Mean nearest-neighbour distance of Ti2TaNbN4 (P2/m) as a function of pressure

Calculations with PBE in GPAW are used to find the pressure that gives Ti2TaNbN4 (P2/m) a mean nearest-neighbour distance of 2.1325 Å, with a tolerance of 0.0020 Å. Runs are available at 0, 4, 8 and 12 GPa and at no intermediate or further settings.

At 0 GPa, the first calculation gives 2.1479 Å. Because pressure usually brings the atoms closer together, a value that is too high indicates which side to search. The next setting was 8 GPa, and the result was 2.1289 Å. The target lies between the results at 0 GPa and 8 GPa, so the next run is at 4 GPa, between them. It gives 2.1381 Å. The target of 2.1325 Å lies between the results for 4 GPa and 8 GPa, which are neighbouring settings, but neither result is within the tolerance. The closest is 8 GPa, with 2.1289 Å. A straight line between the two results reaches the target at about 6.4 GPa.